## Matching a desired density of states near the Fermi level across crystals of space group Cmmm

Calculations with VASP at the r2SCAN+rVV10 level are applied to 9 crystals of space group Cmmm, one at a time, to find a crystal whose density of states near the Fermi level is 0.383 states/eV per atom within 0.020 states/eV per atom. The structures had been optimised beforehand with r2SCAN, a different method from that of the present calculations. Listed below is the known mean atomic mass of each candidate crystal.

```
candidate   mean atomic mass (u)
TaSi                      104.52
Y3TiN4                     46.33
NbAl3C4                    27.74
Al4CoPtRh2                 70.97
HfWO4                      71.05
Ta2Se5                    108.11
VWSi4                      57.85
IrW                       188.03
TaWO4                      71.46
```

Among crystals of space group Cmmm, earlier results indicate that a higher mean atomic mass mostly goes together with a higher density of states near the Fermi level, which served as a guide in selecting the next candidate.

1. Al4CoPtRh2 is taken as the first candidate and yields 0.267 states/eV per atom.
2. The value lies below the target, which points to a candidate whose mean atomic mass is higher. For TaSi, with 104.52 u, the result is 0.386 states/eV per atom.

This value matches the target of 0.383 states/eV per atom within the tolerance, so this crystal is the one sought.